### Searching crystals that contain selenium for a target longitudinal speed of sound

To find which of 11 crystals that contain selenium reaches a longitudinal speed of sound of 3.6 km/s within 0.1 km/s, the candidates are calculated one after another with UPET at the PET-MAD-S 1.6+D3(BJ) level.

The table below lists the volume per atom of each candidate, taken from earlier calculations.

\begin{tabular}{lrr}
\hline
candidate & structure & volume per atom (Å³) \\
\hline
Cd2SeS & P-4m2 & 26.61 \\
Ca4Se3S & Pm-3m & 24.97 \\
Cd2TeSe & P-4m2 & 31.42 \\
Zn2GeSe2S2 & P-42m & 22.36 \\
Cd4HgTe4Se & Imm2 & 33.35 \\
ZrSiSe & P4/nmm & 18.35 \\
Na8Se3S & Pm-3m & 24.39 \\
Cd6SeS5 & P3m1 & 25.50 \\
MgZnSe2 & P-6m2 & 22.95 \\
In2Ag2Te3Se & C2 & 31.81 \\
ZnCu2SiSeS3 & Cm & 18.33 \\
\hline
\end{tabular}

Earlier results for crystals that contain selenium point to a common trend: where the volume per atom is larger, the longitudinal speed of sound is mostly lower. This relation guided the choice of candidates. Calculated first, Cd6SeS5 has a longitudinal speed of sound of 4.0 km/s. Too high a result leads next to Cd2SeS, whose volume per atom of 26.61 Å³ is larger, and the calculation gives 3.8 km/s. As the result exceeds the target, the search turns to a crystal with a larger volume per atom, namely Cd2TeSe (31.42 Å³), and obtains 3.3 km/s. After three runs, the search ends without a match. Both the accumulated results and the selection rule point to a volume per atom between 26.61 Å³ and 31.42 Å³ for the sought crystal, but no remaining candidate lies in this range, and the nearest result, 3.8 km/s, belongs to Cd2SeS.